Locating the pressure at which PbS (Cmcm) reached the desired refractive index at 193 nm

We sought the pressure at which PbS (Cmcm) had a refractive index at 193 nm of 1.065, within 0.010, and answered the question with rev-vdW-DF2 in VASP. Calculations could be performed at 0, 2, 4, 6 and 8 GPa, and at these settings alone.

The search began at 4 GPa, where the value came out at 1.004. As the result lay below the target and the direction was not yet known, a second run was made at 8 GPa. This gave 1.060. It fell within the tolerance, so the search stopped at this point.